We want a crystal with a formation energy of −2.85 eV/atom, within 0.10 eV/atom, from a list of 11 crystals of four elements. Method: MACE-MPA-0, program: MACE, one candidate per run. For a start, here is the mean nearest-neighbour distance of each candidate from earlier calculations.

| candidate | structure | mean nearest-neighbour distance (Å) |
|---|---|---|
| LuSc6AlN8 | Pmm2 | 2.22 |
| In2Ni6BiSb | Pmm2 | 2.53 |
| ScInSi2O7 | C2/c | 1.73 |
| Mg3Zn2CdSe6 | P3m1 | 2.56 |
| Zn2Cd2HgTe5 | Cm | 2.76 |
| NaHf2BiO6 | R3 | 2.12 |
| Ca2ZrPbO6 | P4/mmm | 2.26 |
| Mn2FeNi4Pt | P4mm | 2.52 |
| Al2In2BiP3 | Pm | 2.50 |
| TiTaNbC3 | P3m1 | 2.20 |
| YSc3Al2N6 | Pmm2 | 2.15 |

The choice is guided by earlier results for crystals of four elements, where a larger mean nearest-neighbour distance mostly came with a higher formation energy. First candidate: Mg3Zn2CdSe6, with a formation energy of −0.96 eV/atom. The last result is above the target, so the search moves to a smaller mean nearest-neighbour distance. NaHf2BiO6, with 2.12 Å, gives −2.85 eV/atom. This one fits −2.85 eV/atom within the tolerance, so the search ends here after two runs.